At which biaxial strain in the (10-10) plane does the minimum optical phonon frequency of Si3Ge (P3m1) come to 91.71 cm⁻¹, within 0.70 cm⁻¹? This is determined below with PBE in GPAW. The settings considered here are restricted to -2, -1, 0, +1 and +2 %.

Starting at 0 %, the calculation gives 86.05 cm⁻¹. This value is too low, and a single run does not show in which direction to proceed, so a second run is made at −1 %. It gives 80.71 cm⁻¹. A linear estimate from the last two runs places the target near +1.1 %. The closest setting available is +1 %, and it yields 88.90 cm⁻¹. A straight line through the last two runs reaches the target at about +1.7 %. The nearest available setting, +2 %, gives 91.27 cm⁻¹. This lies within the tolerance, and the search was concluded after four runs.